**Biaxial strain in the (0001) plane needed for a target volume per atom of TiPBr (P3m1)**

Aim: find the biaxial strain in the (0001) plane at which the volume per atom of TiPBr (P3m1) reaches 20.547 Å³, within 0.030 Å³. Calculations with PBE+D3(BJ) in VASP 6.6.1 answer this. The choice of setting is limited to -1.5, -1, -0.5 and 0 %.

The search starts at 0 %. The result is 20.728 Å³. The value so far is too high. Since stretching a crystal usually gives it more volume, the next setting is -1 %. It gives 20.381 Å³. From the last two runs, a straight line puts the target at about -0.52 %. At -0.5 %, the closest setting, the run gives 20.555 Å³. The target 20.547 Å³ is met within the tolerance. The search ends here.